The question is which of 11 films with (110) faces has a density of states near the Fermi level of 0.554 states/eV per atom, within 0.020 states/eV per atom. The density of states near the Fermi level is calculated with PBE in Quantum ESPRESSO, one candidate at a time.

For each candidate, the mean nearest-neighbour distance is known from earlier work. The table lists them.

| candidate | crystal structure | film | mean nearest-neighbour distance (Å) |
|---|---|---|---|
| PbBi(110) | P4/mmm | 15.0 Å | 3.43 |
| LaC2(110) | I4/mmm | 11.2 Å | 1.75 |
| InSn(110) | P4/mmm | 7.0 Å | 3.15 |
| WSi2(110) | I4/mmm | 13.7 Å | 2.56 |
| Hf2Ta3C5(110) | I4/mmm | 6.8 Å | 2.20 |
| Co3Ir2Si5(110) | – | 10 Å, Ir at the surface | 2.41 |
| Ta2W2Mo(110) | I4mm | 9.1 Å | 2.71 |
| TiC(110) | rock salt | 10.7 Å | 2.12 |
| Si4SeO7(110) | – | 12 Å, Se at the surface | 1.66 |
| FeRu2Si(110) | Heusler | 8.3 Å | 2.51 |
| LuSe(110) | rock salt | 8.0 Å | 2.78 |

For films with (110) faces, previous results suggest that the mean nearest-neighbour distance and the density of states near the Fermi level tend to rise together. So a candidate with a larger mean nearest-neighbour distance is likely to have a higher density of states near the Fermi level as well. I started with TiC(110), which gives 0.349 states/eV per atom. Too low. A larger mean nearest-neighbour distance should help, so WSi2(110) is next, with a mean nearest-neighbour distance of 2.56 Å, and it gives 0.461 states/eV per atom. A straight line through the last two results puts the target at a mean nearest-neighbour distance of about 2.93 Å. Of the remaining candidates, LuSe(110) comes nearest (2.78 Å), and it gives 0.562 states/eV per atom. So this crystal is the one, found after three runs.